## Searching crystals of space group P4/mmm that contain carbon for a wanted elastic constant C33

We are looking for a crystal among 10 crystals of space group P4/mmm that contain carbon whose elastic constant C33 is 479.5 GPa to within 10.0 GPa. The elastic constant C33 is calculated for one candidate after another, using PET-OMat-S in UPET.

Before starting, it helps to look at the formation energy of the candidates, which earlier calculations have already provided.

| candidate | formation energy (eV/atom) |
|---|---|
| TiCrC2 | -0.3294 |
| TaNbC2 | -0.5826 |
| Ti4CN3 | -1.5754 |
| TiAlCN | -0.8711 |
| Mn6AlNiC2 | -0.1197 |
| ZrAlC2 | -0.0377 |
| Ti6AlGaC2 | -0.6387 |
| ZrVC2 | -0.5000 |
| ZrHfCN | -1.4302 |
| HfTa3C4 | -0.7457 |

A useful guide here comes from earlier results for crystals of space group P4/mmm that contain carbon. In these, a higher formation energy is mostly found together with a lower elastic constant C33, and we chose candidates accordingly.

First we calculate ZrVC2, which gives 508.2 GPa. We need to bring the value down, so the next crystal should have a higher formation energy. We pick TiCrC2 (-0.3294 eV/atom) and get 476.4 GPa. This is the crystal we were looking for, so the search ends here after two runs.